### Selection among crystals that contain aluminium by longitudinal speed of sound

Which of 9 crystals that contain aluminium has a longitudinal speed of sound of 4.91 km/s, within 0.10 km/s? The longitudinal speed of sound is calculated with PBEsol in VASP 6.6.1, one candidate at a time. Values of volume per atom, known from earlier calculations, are as follows for each candidate.

```
candidate            volume per atom (Å³)
Al4GaP5 (Imm2)                       20.4
AlGa2F9 (P-3m1)                      12.9
Al5As2P3 (Imm2)                      21.4
Al2InP3 (I-4m2)                      22.0
AlNi2Cu (Pmm2)                       11.3
AlIn2Si3C3N3 (P31m)                  11.8
AlGaCu2Te4 (I-4)                     26.9
Al3Ni2Rh (P4/mmm)                    12.2
Al2GaSb2P (P3m1)                     25.9
```

For crystals that contain aluminium, earlier results suggest that a larger volume per atom usually comes with a lower longitudinal speed of sound, so the choice follows that trend.

1. The first candidate is AlGaCu2Te4. Its longitudinal speed of sound comes out as 4.02 km/s.
2. The last value is too low. Choosing a smaller volume per atom leads to Al2InP3, with a volume per atom of 22.0 Å³, which gives 6.37 km/s.
3. Linear estimate from the last two results: the target should lie at a volume per atom near 25.0 Å³. The closest remaining candidate is Al2GaSb2P, with 25.9 Å³. Its result is 4.97 km/s.

This matches the target of 4.91 km/s within the tolerance. The crystal sought has been found.